The aim is to find, among 10 crystals that contain cadmium, one with a density of 4.5 g/cm³ within 0.1 g/cm³. Candidates are calculated one at a time with PET-OMat-S in UPET.

The table below gives the known mean atomic mass of every candidate.

```
candidate      structure  mean atomic mass (u)
CdFe2Co4Si          R-3m                    61
CaCdF4              R-3m                    38
MnCd3Te4           P-43m                   113
Mg3Mn2CdO6            Cm                    33
Cd12TeSe2S9         P31m                    80
Zn5CdS6             P3m1                    53
CdGeP2               R3m                    62
ZnCdCu4Pb2Te8       Amm2                   117
CdHgSeS             P3m1                   106
Cd3Ni3S4              Pm                    64
```

The choice is guided by earlier results for crystals that contain cadmium: in these, a higher mean atomic mass mostly accompanies a higher density. Starting with ZnCdCu4Pb2Te8, the result is 6.2 g/cm³. This is too high, so a crystal with a lower mean atomic mass is taken next: Cd12TeSe2S9, whose mean atomic mass is 80 u. It gives 4.8 g/cm³. A straight line through the last two results puts the target at a mean atomic mass of about 72 u. Of the candidates left, Cd3Ni3S4 comes nearest (64 u), and it gives 5.2 g/cm³. Against the rule of thumb, Cd3Ni3S4 lies further from the target. Other factors besides the mean atomic mass evidently play a part, and the search goes on. As the value is above the target, CaCdF4 is tried next, having a lower mean atomic mass (38 u). It yields 4.5 g/cm³. The crystal therefore meets the requirement, and the search stops after four runs.